Here, 14 crystals of two elements are candidates for a band gap of 1.50 eV, with a tolerance of 0.20 eV. Their band gaps are calculated singly with HSE06, run in VASP, until one fits.

Each candidate's mean atomic mass is known from the outset and appears in the table below.

| candidate | mean atomic mass (u) |
|---|---|
| SnO2 (fluorite) | 50.24 |
| ZrO2 (rutile) | 41.07 |
| Y2O3 (P-3m1) | 45.16 |
| CeO2 (fluorite) | 57.37 |
| CdBr2 (fluorite) | 90.74 |
| CaS (P6_3/mmc) | 36.07 |
| Ag3P (ReO3 type) | 88.65 |
| HfO2 (P2_1/c) | 70.16 |
| TiSi (CsCl type) | 37.98 |
| FePd3 (Cu3Au type) | 93.78 |
| GeO2 (P4_12_12) | 34.88 |
| Pd3Sn (Fm-3m) | 109.49 |
| BeSe (zinc blende) | 43.99 |
| HfSe2 (Pca2_1) | 112.14 |

Previous results for crystals of two elements reveal that the mean atomic mass and the band gap tend to move in opposite directions, those with a higher mean atomic mass mostly having a smaller band gap. This helps to narrow the search.

Beginning with BeSe, the band gap is found to be 3.49 eV. With the value above the target, HfO2 is chosen for its higher mean atomic mass of 70.16 u. Its result is 5.65 eV. Contrary to expectation, HfO2 lies further from the target. The mean atomic mass alone does not decide the outcome, and the search goes on. With the value above the target, HfSe2 is chosen for its higher mean atomic mass of 112.14 u. Its result is 1.50 eV. This crystal is therefore the one sought, and the search ends here.